Matching a set minimum direct gap for Al4Bi2O9 (Pbam) by varying the biaxial strain in the (001) plane

Runs with PBEsol in SIESTA 5.4.2 are used to determine the biaxial strain in the (001) plane at which Al4Bi2O9 (Pbam) has a minimum direct gap of 2.613 eV, within 0.009 eV. Results can only be obtained for -2.25, -1.5, -0.75 and 0 %.

The initial calculation, at 0 %, returns 2.630 eV. With the first result too high at an end of the range, only one side of the settings was left to try. Setting −0.75 % came next and yielded 2.587 eV. The target of 2.613 eV falls between the results of two adjacent settings, −0.75 % and 0 %, and no available setting lies between these. Neither result is within the tolerance. The best available is 0 %, giving 2.630 eV, and a straight-line estimate places the target near −0.30 %.